### Screening films that contain tellurium by electron affinity

Here the goal is an electron affinity of 4.35 eV, to within 0.05 eV, among 11 films that contain tellurium. I did the calculations one by one with PBE in SIESTA. The structures were relaxed beforehand with PBEsol, not with the method used for these values.

From earlier calculations I already had the band gap of each candidate:

| candidate | crystal structure | film | band gap (eV) |
|---|---|---|---|
| MnZnTe2(11-20) | R3m | 6.5 Å | 0.2 |
| Cd3HgTe3Se(11-20) | R3m | 9.1 Å | 1.4 |
| NbBiTe4(100) | Pmn2_1 | 3.8 Å | 1.4 |
| Zn5TeSe3S(010) | Imm2 | 8.0 Å | 1.9 |
| MgHg2Te2S(100) | Imm2 | 8.9 Å | 0.9 |
| Zn5Te2S3(100) | C2 | 8.9 Å | 1.4 |
| GeTe(11-20) | R3m | 12.5 Å | 0.6 |
| MgHg4Te5(100) | I-4m2 | 6.9 Å | 1.2 |
| SrTe(110) | rock salt | 14.0 Å | 1.8 |
| MgTe(10-10) | wurtzite | 11.9 Å | 2.7 |
| IrSbTe(010) | Pca2_1 | 12.8 Å | 0.4 |

Earlier results for films that contain tellurium suggest that the electron affinity is mostly smaller when the band gap is larger. That guided my choice. For GeTe(11-20), my first candidate, the electron affinity is 3.93 eV. That is too low. The next candidate has a smaller band gap. It is MnZnTe2(11-20), at 0.2 eV, and it gives 4.36 eV. So this crystal is the answer, after two runs.